**Screening crystals of space group Im-3 for a target maximum atomic spin moment**

Which of 11 crystals of space group Im-3 has a maximum atomic spin moment of 6.64 μB, within 0.06 μB? The candidates are calculated one by one with PBE+U in VASP.

The table below gives, for each candidate, the volume per atom from earlier calculations.

```
candidate    volume per atom (Å³)
LiMn3Fe4O12                 10.37
LuMn3Cr4O12                 10.38
BaMn3Cr4O12                 10.77
LiMn3Co4O12                  9.60
CaFe3Ru4O12                 10.89
KCr4Ni3O12                  10.12
KMn3Cr4O12                  10.44
CaCr4Cu3O12                 10.04
EuOs4P12                    15.83
YMn4Ni3O12                  10.01
Mn3CdRu4O12                 10.94
```

Among crystals of space group Im-3, a larger volume per atom has mostly gone with a larger maximum atomic spin moment in earlier results, and the search makes use of this. Starting with LiMn3Fe4O12, the calculation gives a maximum atomic spin moment of 4.16 μB. Since the value is too low, a candidate with a larger volume per atom follows, namely EuOs4P12 with 15.83 Å³. The calculation gives 6.61 μB. The result matches the target of 6.64 μB, so this is the crystal that was looked for.